We require a crystal, from 8 crystals that contain silicon, whose volume per atom is 12.4 Å³ (tolerance 0.4 Å³). Each candidate is calculated in turn with VASP 6.6.1 at the PBE level.

Each candidate's mean atomic mass is known in advance, as shown here.

| candidate | mean atomic mass (u) |
|---|---|
| ScSi4O (P4/mmm) | 28.9 |
| CoSi (WC type) | 43.5 |
| MgSi3N (Cmmm) | 24.5 |
| Mg2Si3N (Pmmm) | 24.5 |
| Al3Si2I (R-3m) | 44.0 |
| Al3SiSe4 (Cm) | 53.1 |
| Si3B2 (P-3m1) | 21.2 |
| SiSb2 (Pnnm) | 90.5 |

The selection draws on earlier results for crystals that contain silicon, in which a higher mean atomic mass has mostly been accompanied by a larger volume per atom. The first candidate is SiSb2, with a volume per atom of 26.0 Å³. Since the value is too high, the search moves to a lower mean atomic mass and takes MgSi3N (24.5 u), which yields 20.0 Å³. Being too high, this points towards a lower mean atomic mass. The candidate Si3B2, with a mean atomic mass of 21.2 u, gives 12.2 Å³. That identifies the crystal sought. The search is complete after three runs.